The question addressed was at what biaxial strain in the (0001) plane the minimum direct gap of SiSn3O8 (R-3) would be 1.287 eV, with a tolerance of 0.010 eV. It was answered by a series of PBEsol calculations in VASP. Only the settings -1, -0.5, 0, +0.5 and +1 % were accessible to the calculations.

The first run, at 0 %, gave 1.358 eV. The result exceeded the target. With only one run, the direction of change was not yet known, so a further run was made at +0.5 %, which gave 1.290 eV. As this was within the tolerance, the search stopped at that point.